## Searching among crystals that contain hafnium for a chosen formation energy

Among 11 crystals that contain hafnium, we look for one with a formation energy of -1.32 eV/atom, within 0.10 eV/atom. The formation energy is calculated for one candidate at a time with PBEsol in VASP 6.6.1. The table below gives the volume per atom for each candidate, taken from earlier calculations.

```
candidate           volume per atom (Å³)
Zr2HfTiO8 (Cmm2)                  12.021
HfPtSi2 (Pmmm)                    15.181
Hf2Nb2N3 (R3m)                    12.362
Hf2ZnPd (P4/mmm)                  17.422
ZrHfSnPb3O9 (P3m1)                14.135
HfTaCN (P4/mmm)                   11.163
Hf2ZnRe (Heusler)                 17.261
Hf4CuAg (C2/m)                    18.964
HfNbO4 (P2_1/m)                   10.880
Zr2HfMoO8 (Pmm2)                  10.604
ZrHf2TiN4 (Cmmm)                  10.974
```

For crystals that contain hafnium, earlier results suggest a useful rule: where the volume per atom is larger, the formation energy is mostly higher too. This helps decide which candidate to try. For ZrHf2TiN4, tried first, the formation energy is -1.95 eV/atom. To bring the value up toward the target, we take Hf2Nb2N3, with a larger volume per atom of 12.362 Å³. Its result is -1.28 eV/atom. This result is within the tolerance, and so this crystal is the answer to the search.